The aim here is to find the pressure for which CdS (P6_3mc) has a volume per atom of 26.383 Å³, to within 0.040 Å³. Calculations were carried out with VASP at the RPBE level. Runs are available at 0, 0.5, 1 and 1.5 GPa and at no other settings.

The initial setting of 0 GPa results in 27.154 Å³. Because pressure lowers the volume per atom, a result that is too high points towards 1 GPa. The calculation at that setting gives 26.614 Å³. The last two values, joined by a straight line, point to about 1.43 GPa. Since 1.5 GPa is the closest available setting, it was used next and gives 26.363 Å³. This meets the target within the tolerance, and the search is therefore complete.